We want the biaxial strain in the (11-20) plane at which ZnTe (wurtzite) has an in-plane stress of −2.10 GPa, give or take 0.30 GPa. The runs below use PBEsol in GPAW 26.7.0. For this one, runs can be done at -3, -1.5, +1.5 and +3 % and nowhere in between.

Starting at −1.5 %, the run gives −1.44 GPa. At this point the result is too high. The physics helps here: more stretching needs more tensile stress. So −3 % is the sensible next step, and it returns −2.80 GPa. Neither −3 % nor −1.5 % is within the tolerance, although the target of −2.10 GPa sits between their results and no setting lies between them. The closest result belongs to −1.5 %: −1.44 GPa. A linear estimate places the target at about −2.2 %.